At which biaxial strain in the (001) plane does the volume per atom of Si3Ge (Pmn2_1) come to 21.070 Å³, to within 0.030 Å³? This is answered here by MACE-MPA-0 calculations using MACE. Runs are limited to the following settings: -1.5, -0.75, 0, +0.75 and +1.5 %.

A first calculation is made at -1.5 %, with the result 20.754 Å³. So far the value is too low. It is known that stretching a crystal usually gives it more volume, and the search is therefore moved to 0 %, where 21.079 Å³ results. The target of 21.070 Å³ is thus reached within the tolerance, and the search ends here. The exact target, 21.070 Å³, corresponds to about -0.042 % when the runs are interpolated.